For SrLi2Nb2O7 (I4/mmm), we seek the biaxial strain in the (001) plane giving a density of 4.436 g/cm³, with a tolerance of 0.006 g/cm³, from PET-OMat-S calculations carried out in UPET. Calculations are available only at -1, 0, +1 and +2 %.

We begin at 0 %, which gives 4.481 g/cm³. The value so far is too high. Since stretching a crystal usually lowers its density, the next run used +2 %, which gave 4.425 g/cm³. The runs at 0 % and +2 % enclose the target. We therefore choose +1 %, between them, which gives 4.453 g/cm³. The target of 4.436 g/cm³ lies between the results for +1 % and +2 %, which are neighbouring settings, but neither is within the tolerance. The closer one is +2 %, with 4.425 g/cm³. Linear interpolation between the two reaches the target at about +1.6 %.